Calculations with PBEsol in VASP are used to determine the pressure at which NaTlO2 (R-3m) has a maximum zone-centre phonon frequency without LO shift of 421.2 cm⁻¹, to within 1.0 cm⁻¹. No settings other than 0, 1.5, 3 and 4.5 GPa were considered in the runs.

Starting at 4.5 GPa, the result is 440.9 cm⁻¹. A value that is too high at the very end of the range leaves only one direction open. The search accordingly moves to 1.5 GPa, where the result is 427.7 cm⁻¹. A linear estimate from the last two results places the target near 0.0 GPa. We therefore run at 0 GPa, the closest available setting, and obtain 421.3 cm⁻¹. With the result now inside the tolerance, the search ends. It required three runs in all.